Dependence of the bulk modulus of AlAs (zinc blende) on pressure

For AlAs (zinc blende), the pressure is sought at which the bulk modulus equals 71.8 GPa, with a tolerance of 1.0 GPa. The values are obtained from calculations with PBEsol in Quantum ESPRESSO. Calculations can be performed only at the following settings: 0, 1.5, 3, 4.5 and 6 GPa.

The first run, at 1.5 GPa, gives 78.7 GPa.
The value exceeds the target, but one run gives no indication of the direction to take. A second run at 3 GPa gives 84.8 GPa.
A linear estimate based on the last two results places the target near -0.2 GPa. The run is therefore made at 0 GPa, the closest available setting, and yields 72.3 GPa.
The value falls within the accepted tolerance, which brings the search to an end after three runs.

The complete set of runs is given in the table below, in chronological order.

| pressure (GPa) | bulk modulus (GPa) |
|---|---|
| 1.5 | 78.7 |
| 3 | 84.8 |
| 0 | 72.3 |